**A crystal with a specified change in volume per atom from among indium-doped crystals**

Among 12 indium-doped crystals, we searched for one with a change in volume per atom of 1.25 %, within 0.20 %, calculating one candidate at a time with MACE 0.3.16 at the MACE-MPA-0 level. The following table collects the distances to the site's neighbours of the candidates, which are known from earlier calculations.

\begin{tabular}{lrrr}
\hline
candidate & crystal structure & defect & mean distance to neighbours (Å) \\
\hline
MgCdSn2O6 & R3 & In-doped, cell of 40 atoms & 2.201 \\
Zn4Cd2Te3S3 & Cm & In-doped, cell of 36 atoms & 2.663 \\
ZnS & wurtzite & In-doped, cell of 36 atoms & 2.494 \\
TiNF & I4\_1md & In-doped, cell of 30 atoms & 2.165 \\
GeSn3O8 & Cmmm & In-doped, cell of 24 atoms & 2.153 \\
CaCdF4 & R-3m & In-doped, cell of 24 atoms & 2.301 \\
Si9Ge & Cm & In-doped, cell of 30 atoms & 2.555 \\
ThCoSn & P-62m & In-doped, cell of 27 atoms & 3.104 \\
Rb2KCrF6 & Fm-3m & In-doped, cell of 40 atoms & 2.095 \\
TiSiC2 & P3m1 & In-doped, cell of 36 atoms & 2.214 \\
Zn3SeS2 & R3 & In-doped, cell of 24 atoms & 2.568 \\
ZrHfSi2O8 & I-4 & In-doped, cell of 24 atoms & 2.047 \\
\hline
\end{tabular}

Since earlier results for indium-doped crystals show that a larger distance to the site's neighbours mostly goes with a smaller change in volume per atom, the candidates are chosen with this in mind.

Calculated first, In-doped ZnS has a change in volume per atom of 1.03 %. The value lies below the target, and the next candidate, In-doped CaCdF4, has a smaller distance to the site's neighbours of 2.301 Å. It yields −0.28 %. The value for In-doped CaCdF4 departs further from the target, against the expected trend, so the distance to the site's neighbours is evidently not the only factor. With the result below the target, we turned to In-doped ZrHfSi2O8, whose distance to the site's neighbours of 2.047 Å is smaller, and found 6.71 %. A linear estimate from the last two results places the target near a distance to the site's neighbours of 2.245 Å. The closest remaining candidate is In-doped TiSiC2, with 2.214 Å. It gives 1.12 %. This matches the target of 1.25 % within the tolerance, so this crystal is the one in question.